The aim here is to find the pressure for which Mo4SeS7 (P3m1) has a band gap of 0.351 eV, within 0.010 eV, using PBE+D3(BJ) calculations in GPAW. Runs are limited to 0, 1, 2, 3 and 4 GPa, and no intermediate settings are available.

A first calculation is made at 0 GPa and gives 0.595 eV. A value that is too high at the outermost setting leaves only one direction for the search. The next run therefore used 2 GPa, and the value obtained was 0.459 eV. A linear estimate from the last two results places the target near 3.6 GPa. We therefore run at 4 GPa, the closest available setting, and obtain 0.357 eV. This lies within the tolerance, and the search is complete after three runs in total.